### The Sommerfeld coefficient of crystals of space group R-3m and the choice of a candidate

Among 9 crystals of space group R-3m, a crystal is sought whose Sommerfeld coefficient is 9.159 mJ/(K²·mol of atoms), within 0.100 mJ/(K²·mol of atoms). Each candidate is calculated in turn with PBEsol+DMFT, using w2dynamics. Structural relaxation had been carried out earlier with r2SCAN, not with the method of these calculations. DMFT describes the paramagnet at 600 K.

Values of quasiparticle mass enhancement from prior calculations are available for all candidates:

\begin{tabular}{lr}
\hline
candidate & mass enhancement \\
\hline
MoB2 & 1.08 \\
ScNbC2 & 1.01 \\
TiPt & 1.19 \\
AgPd & 1.05 \\
Zr2Mo2C3N & 1.14 \\
CrB3 & 1.16 \\
TiZnH6 & 1.21 \\
Fe4C3O & 2.57 \\
TiNbC2 & 1.06 \\
\hline
\end{tabular}

Previous calculations on crystals of space group R-3m show a tendency for the Sommerfeld coefficient to be larger when the quasiparticle mass enhancement is larger, and this informs the selection. The first candidate is TiPt, whose Sommerfeld coefficient comes out as 3.750 mJ/(K²·mol of atoms). Since the result is too low, Fe4C3O is chosen next for its larger quasiparticle mass enhancement of 2.57. The result is 9.114 mJ/(K²·mol of atoms). This crystal fulfils the requirement. No further candidates are examined.